For CsLuS2O8 (C2/m), the question is which biaxial strain in the (100) plane gives a volume per atom of 18.823 Å³, within 0.020 Å³. Calculations with PBE, run in VASP, are used to answer it. The runs were limited to 0, +0.5, +1 and +1.5 %, and any answer has to be chosen from among these settings.

The first run, at 0 %, gives 18.670 Å³. Because stretching a crystal usually gives it more volume, a result that is too low tells us which side to search on. The next run uses +1 % and gives 18.948 Å³. Drawing a straight line through the last two points gives about +0.55 % for the target. The nearest setting we can use is +0.5 %. It gives 18.811 Å³. That result is close enough to the target of 18.823 Å³, and no further runs are needed.